Which of 11 crystals that contain palladium has a density of 7.1 g/cm³, to within 0.3 g/cm³? We calculate the density with PBE in the unnamed plane-wave code, one candidate at a time. We already have the mean atomic mass for all candidates. These values are listed here.

```
candidate          mean atomic mass (u)
Pd4B (P-6m2)                         87
TaPd2Ge3 (P6/mmm)                   102
AuPd2 (P6/mmm)                      137
Pd4Pt (P-3m1)                       124
PdCl4 (I4/mmm)                       50
PdB3 (Fd-3m)                         35
PdW2Si5 (P4/mmm)                     77
ZnPd4F3 (Cmmm)                       69
RbPd (WC type)                       96
Pd2Bi2Te (R-3m)                     152
Be2Pd (P4/mmm)                       41
```

The choice is guided by what earlier results show for crystals that contain palladium, namely that a higher mean atomic mass mostly comes with a higher density.

1. We start with PdCl4, whose density comes out as 2.8 g/cm³.
2. The value is below the target, so we turn to a crystal with a higher mean atomic mass. For TaPd2Ge3, at 102 u, the result is 6.2 g/cm³.
3. A straight line through the last two results puts the target at a mean atomic mass of about 116 u. Of the candidates left, Pd4Pt comes nearest (124 u), and it gives 11.9 g/cm³.

It is worth recording where this search finishes. The bounds on the mean atomic mass are 102 u and 124 u, fixed by the results so far and by the guiding rule, and no untried crystal falls between them. The best we managed was 6.2 g/cm³, for TaPd2Ge3, after three runs in total.